We search 13 crystals with the Heusler structure for one with a Fermi velocity of 3.31 ×10⁵ m/s, within 0.40 ×10⁵ m/s. Each candidate is calculated in turn with LDA in VASP. The volume per atom of each candidate is known from previous calculations and is given in the table.

```
candidate  volume per atom (Å³)
AlCo2Mo                    12.0
AlNi2Mo                    12.2
Mg2CdAg                    18.2
HfInCu2                    15.2
CoAg2Sn                    15.7
Ta2GaMo                    15.9
LiGa2Rh                    13.1
Mg2CdCu                    16.9
MnCo2Ge                    11.0
LiPdSn2                    18.1
Li2AgBi                    17.2
MnNi2Sn                    12.8
Mg2CdAu                    17.9
```

Earlier results for crystals with the Heusler structure show that those with a larger volume per atom mostly have a higher Fermi velocity. This guides the choice of candidates.

1. Our first choice is Mg2CdAu, with a result of 12.95 ×10⁵ m/s.
2. Too high, so we pick a smaller volume per atom. For AlCo2Mo, with 12.0 Å³, we get 2.03 ×10⁵ m/s.
3. From the last two results, a linear estimate suggests a volume per atom of about 12.7 Å³. We take MnNi2Sn, the nearest remaining crystal at 12.8 Å³, and get 4.04 ×10⁵ m/s.
4. A linear estimate from the last two results places the target near a volume per atom of 12.5 Å³. The closest remaining candidate is AlNi2Mo, with 12.2 Å³. It gives 3.34 ×10⁵ m/s.

This is the crystal we were after, which ends the search after four runs.